This memo describes a search among 14 crystals that contain antimony for a crystal whose maximum zone-centre phonon frequency without LO shift is 687 cm⁻¹, within 20 cm⁻¹. Each candidate is calculated in turn with MACE-MPA-0+D3(BJ) in MACE. The following table gives the mean nearest-neighbour distance of the candidates, based on earlier calculations.

```
candidate    structure  mean nearest-neighbour distance (Å)
ZnSb              Pbca                               2.6447
TaNbSb2           Imm2                               2.7779
Al2GaInSb4        Pmm2                               2.6740
Sr4Sb2O         I4/mmm                               2.8226
Bi2Sb2Te3S3       C2/m                               2.8307
NaSbO3             R3c                               2.0457
Pb4BiSb3O14       R-3m                               2.2193
Al4Sb3P           Pmm2                               2.5100
Al4SbAsP2        P-42m                               2.4170
Sb3AsTe5S          R3m                               2.9197
GaInSbP           P3m1                               2.4783
InSbTeSe2          R3m                               2.8516
LaSbO4            Pbcn                               2.0549
Na2BiSbO4           C2                               2.1510
```

Since earlier results for crystals that contain antimony mostly pair a larger mean nearest-neighbour distance with a lower maximum zone-centre phonon frequency without LO shift, the mean nearest-neighbour distance of each candidate serves as a guide to its maximum zone-centre phonon frequency without LO shift.

A first calculation for Pb4BiSb3O14 gives a maximum zone-centre phonon frequency without LO shift of 606 cm⁻¹.

Since the value is too low, the next choice is LaSbO4, with a smaller mean nearest-neighbour distance of 2.0549 Å. The result is 686 cm⁻¹.

This is the crystal the search was looking for.